The target is an ionisation energy of 5.08 eV for Ge (P4_32_12), within 0.02 eV. We calculate with PBEsol in SIESTA to locate the thickness of a hydrogen-capped film with (001) faces that gives it. Before these calculations, we relax the crystal structures with PBE. Runs are available at 3.6, 5.4, 7.2 and 9 Å and at no other setting.

A first calculation at 3.6 Å gives 5.66 eV. The opening run at the edge of the range returns a value above the target. That leaves settings on one side only, and 7.2 Å comes next, with a result of 5.09 eV. This falls inside the tolerance, and no further run is needed.